How to tune the mean nearest-neighbour distance of TiNbN2 (P3m1) through the thickness of a film with (11-20) faces

For TiNbN2 (P3m1), we want to find the thickness of a film with (11-20) faces at which the mean nearest-neighbour distance comes to 1.948 Å, within 0.001 Å. We answer this with calculations using SevenNet-l3i5 in SevenNet 0.13.0. The settings available to us are limited to 4.8, 6.4, 8 and 9.6 Å, so the search has to stay within these values.

As a starting point we choose 8 Å, and the calculation gives 1.961 Å. So far the value is too high. To learn which way to move, we need a second point, and we take it at 9.6 Å. The result is 1.967 Å.

The result moved away from the target, so we reverse the direction and run at 6.4 Å. It gives 1.948 Å. We have reached 1.948 Å within the tolerance, and the search ends here.

For reference, here are all the runs from this example, listed in the order they were made.

```
thickness (Å)	mean nearest-neighbour distance (Å)
8	1.961
9.6	1.967
6.4	1.948
```